# A target density of states near the Fermi level among crystals that contain oxygen

The goal is a density of states near the Fermi level of 0.56 states/eV per atom, with a tolerance of 0.02 states/eV per atom, among 11 crystals that contain oxygen. We work through them one by one with optB86b-vdW calculations in VASP. Just so it's clear, the relaxation of the structures was done earlier, with PBEsol. Here's the mean atomic mass of each candidate, known before we start.

```
candidate,mean atomic mass (u)
Sr2NbBiO6 (P4/mmm),57.3
KScRu2O6 (I-42m),38.2
RbScRu2O6 (I-42m),42.9
NbPb2SbO6 (Pmm2),72.5
TiNbPb2O6 (Amm2),65.1
Sr2HfRuO6 (I4/m),55.1
NbO2 (rutile),41.6
NbVO4 (P-4m2),34.6
NaScRu2O6 (I-42m),36.6
CuO (P4_2/mmc),39.8
NbSn2SbO6 (Pmm2),54.8
```

So for crystals that contain oxygen, the earlier results suggest a rule: when the mean atomic mass is higher, the density of states near the Fermi level is mostly lower. We use that to pick candidates.

For the first run we take NbO2 and get 0.50 states/eV per atom. The value is below the target, so we move to KScRu2O6, with its lower mean atomic mass of 38.2 u. It gives 0.63 states/eV per atom. A straight line through the last two results puts the target at a mean atomic mass of about 40.0 u. Of the crystals left, CuO comes nearest with 39.8 u, and it gives 0.56 states/eV per atom. This result falls within the tolerance, which makes this crystal the one being looked for.